For Al3Ga3SbAs5 (P3m1), the biaxial strain in the (0001) plane is sought at which the volume per atom equals 23.6 Å³, within 0.1 Å³. Calculations with PBEsol, carried out in GPAW, provide the answer. Calculations can be performed only at the following settings: -2, -1, 0, +1 and +2 %.

The search begins at 0 %, where the value obtained is 23.9 Å³.

The next run uses -1 % and gives 23.6 Å³. This setting was chosen because the value so far was too high, and stretching a crystal usually gives it more volume. The result is thus close enough to the target, and the search is complete after two runs.